Finding the pressure that gives RuMoN2 (R-3m) a target lattice parameter a

The aim is to find the pressure that brings the lattice parameter a of RuMoN2 (R-3m) to 3.1742 Å, within 0.0010 Å. Each run is an r2SCAN calculation in GPAW. For reference, the available settings are 0, 2, 4, 6 and 8 GPa, and no others.

The search starts at 0 GPa, with a result of 3.1794 Å. So far the result is too high, and pressure usually shortens the lattice parameters. The search therefore continues with 4 GPa, and the value becomes 3.1696 Å. From the last two runs, a linear estimate gives roughly 2.1 GPa. The next run is at 2 GPa, the nearest available setting, with a result of 3.1744 Å. The result meets the target within the tolerance, which ends the search after three runs.